### Search over the biaxial strain in the (001) plane for a target volume per atom of WSnO5 (Pmn2_1)

The question was at which biaxial strain in the (001) plane WSnO5 (Pmn2_1) would have a volume per atom of 14.356 Å³, to within 0.020 Å³. Calculations with PBE in VASP were used to answer it. Because runs were possible at -3, -2, -1 and 0 % only, the search was restricted to this set of settings.

The first setting tried was 0 %, and the result was 14.498 Å³. At this point the value was too high. From physics, stretching a crystal usually gives it more volume. Following this, -2 % was run next and gave 14.255 Å³.

The last two runs, joined by a straight line, pointed to about -1.2 %. Since the nearest available setting was -1 %, the run was made there. It gave 14.367 Å³. This result was close enough to the target of 14.356 Å³, and the search was stopped after three runs.